Determination of the pressure at which SiGeO4 (Imm2) attains a prescribed lattice parameter c

The task is to find the pressure at which the lattice parameter c of SiGeO4 (Imm2) reaches 9.41 Å, within 0.02 Å. This is answered by calculations with PBE in VASP 6.6.1. The settings for which runs can be made are limited to 0, 2.5, 5 and 7.5 GPa. Values between or beyond these cannot be calculated.

Starting at 5 GPa, the calculation gives 9.19 Å. With the value too low, the choice of the next setting follows from physics: pressure usually shortens the lattice parameters. The run at 2.5 GPa gives 9.33 Å. A linear estimate from the last two results places the target at about 1.1 GPa. The closest setting available, 0 GPa, gives 9.42 Å. The target is thus met within the tolerance, and the search concludes after three runs.